Finding the thickness of a film with (111) faces at which CdF2 (fluorite) reaches a target minimum direct gap

Calculations with PBE in FLEUR are used to determine the thickness of a film with (111) faces at which the minimum direct gap of CdF2 (fluorite) equals 3.30 eV, within a tolerance of 0.01 eV. Only the settings 9.5, 12.7, 15.9 and 19 Å can be used in the calculations.

The run at 9.5 Å serves as a starting point and gives 3.37 eV. An initial value above the target, obtained at the limit of the range, left settings on only one side to try. Next was 15.9 Å: 3.30 eV. The result falls within the tolerance, and the search stops after two runs.